**Finding the share of Zr replaced by Ti that gives Zr (P6/mmm) the wanted lattice parameter c**

For Zr (P6/mmm), I'm looking for the share of Zr replaced by Ti that gives a lattice parameter c of 3.0857 Å ± 0.0010 Å, using LDA in Quantum ESPRESSO 7.5. Calculations were possible at 0, 2.78, 5.56 and 11.11 %, and at no other settings.

Starting point 11.11 %, result 3.0576 Å. First run: an extreme setting, and the value is too low. There is nothing further out in that direction, so the search moves the other way. 5.56 % gives 3.0688 Å. Still short of the target in the right direction, so I continued to 0 % and got 3.0854 Å. This one is inside the tolerance, and the search ends with three runs.